The aim was to find the biaxial strain in the (0001) plane at which the band gap of Ga3InSe3S (P3m1) reached 0.75 eV, within 0.03 eV. This was done with vdW-DF-cx calculations in SIESTA 5.4.2. Runs were possible at -1, 0, +1 and +2 % and at no intermediate or further settings.

The first value obtained, at +1 %, was 0.36 eV. The value was too low. Since one run alone did not show which way to go, a second run followed at 0 %, giving 0.56 eV. A straight line through the last two runs reached the target at about −0.9 %. The nearest available setting was −1 %, which gave 0.77 eV. That value was close enough to 0.75 eV, and no further runs were made. In total the search took three runs.